Target: density = 8.161 g/cm³ ± 0.100 g/cm³. Candidates: 11 crystals of space group P3m1. Method: Stillinger-Weber in LAMMPS 22 Jul 2025, one candidate per run. For every candidate the mean atomic mass is available in advance:

| candidate | mean atomic mass (u) |
|---|---|
| Cd3HgSe4 | 107 |
| Zn5HgTe6 | 108 |
| Hg6Se5S | 136 |
| Hg8Te4SeS3 | 143 |
| Zn6Se5S | 68 |
| Zn2Cd2TeS3 | 72 |
| CdS | 72 |
| Zn5CdTe5S | 92 |
| Cd5HgSeS5 | 83 |
| Zn2Cd2Te2SeS | 90 |
| Hg2TeS | 140 |

Among crystals of space group P3m1, a higher mean atomic mass has in earlier results mostly gone with a higher density. The choice of candidates follows this rule. The first candidate is Cd3HgSe4, with a density of 6.375 g/cm³. The value is below the target, which calls for a higher mean atomic mass. Hg8Te4SeS3, at 143 u, gives 8.066 g/cm³. The tolerance is met, and this crystal is the one looked for. The search took two runs.